## Search among crystals of space group P4/nmm for a target elastic constant C13

The aim was to find, among 12 crystals of space group P4/nmm, one whose elastic constant C13 is 55.5 GPa to within 5.0 GPa. I used MACE-MPA-0 in MACE 0.3.16 and calculated one candidate at a time.

For each candidate, the volume per atom is already known from earlier calculations. I collect these values in the following table.

```
candidate   volume per atom (Å³)
Pd2IrRuGe2                15.775
LaPdBiSb                  27.031
BaMgPCl                   26.757
KLaGeO4                   14.225
VMnP                      11.776
CrWN                      10.928
LaFePS                    17.936
CoNiSn4                   20.202
GdAuSb2                   24.768
VAu                       15.470
SmAuSi                    21.885
BaMgGa                    31.663
```

I relied on a trend seen in earlier results for crystals of space group P4/nmm: where the volume per atom is larger, the elastic constant C13 mostly falls. I started with VAu, which gives 134.0 GPa. That is too high, so I turned next to a crystal with a larger volume per atom: BaMgPCl, whose volume per atom is 26.757 Å³. It gives 25.1 GPa. A straight line through the last two results puts the target at a volume per atom of about 23.606 Å³. Of the remaining candidates, GdAuSb2 comes closest (24.768 Å³), and it gives 57.5 GPa. This is the crystal sought, with a value that matches 55.5 GPa within the tolerance.